Goal: a transverse speed of sound of 2.615 km/s, within 0.060 km/s, among 11 crystals that contain silicon. One candidate per run, calculated with PET-MAD-S 1.6 in UPET.

Candidates and their known mean atomic mass:

```
candidate	structure	mean atomic mass (u)
Ti3W2Si3	P6_3/mcm	74
HfTaSiC	R3m	100
WSiGe	I4mm	95
Si6SnC	R3m	37
Zn2Cu2SiSn3P8	C2	56
Si2Ge9C5	Pm	48
Si2SnC	P31m	47
Mo3Si5C8	P3m1	33
MoSiAs	P4/nmm	66
Si3Ge3P8	C2	39
SiSn	zinc blende	73
```

Among crystals that contain silicon, earlier results show that a higher mean atomic mass mostly goes with a lower transverse speed of sound. This guides the choice of candidates.

Run 1: MoSiAs, giving 3.785 km/s. To lower the result, HfTaSiC is tried, with a higher mean atomic mass of 100 u. It gives 2.609 km/s. The search stops here, since this crystal matches 2.615 km/s.